The aim of this search is to find which of 9 crystals with the Heusler structure has a transverse speed of sound of 1.7 km/s, within 0.1 km/s. The transverse speed of sound is calculated with PET-OMAD-S in UPET for one candidate at a time.

Each candidate's mean atomic mass is known from the outset and is listed below.

| candidate | mean atomic mass (u) |
|---|---|
| RuWSi2 | 85.3 |
| HfAlCu2 | 83.1 |
| ZrZnCu2 | 70.9 |
| MgScAu2 | 115.8 |
| YPd2Sn | 105.1 |
| YAlAg2 | 82.9 |
| LiAl2Pt | 64.0 |
| YCu2Pb | 105.8 |
| Al2NiCu | 44.1 |

Earlier results suggest a useful rule for crystals with the Heusler structure: where the mean atomic mass is higher, the transverse speed of sound is mostly lower. The search followed this rule in choosing candidates.

The first candidate is Al2NiCu, and its transverse speed of sound comes out as 2.8 km/s.

The value exceeds the target, and the search therefore moves to a higher mean atomic mass. For YPd2Sn, with a mean atomic mass of 105.1 u, the result is 1.7 km/s.

This value meets the target within the tolerance, so this crystal is the one being looked for.